Goal: a mean nearest-neighbour distance of 2.0505 Å for Si2GeSnC2 (Imm2), within 0.0007 Å, by adjusting the biaxial strain in the (010) plane. All runs use PBEsol in GPAW. Runs are possible at -0.75, 0, +0.75 and +1.5 %, and at no settings outside this list.

Starting at 0 %, I get 2.0457 Å. The value so far is too low. Since stretching a crystal usually moves its atoms apart, I moved to +0.75 %, which gave 2.0489 Å. The last step went the right way but not far enough, so I run further on at +1.5 %. It gives 2.0523 Å. Neither +0.75 % nor +1.5 % is close enough, although the target of 2.0505 Å lies between their results and no setting sits between them. The better of the two is +0.75 % at 2.0489 Å. Drawing a straight line between the two results, I estimate about +1.10 %.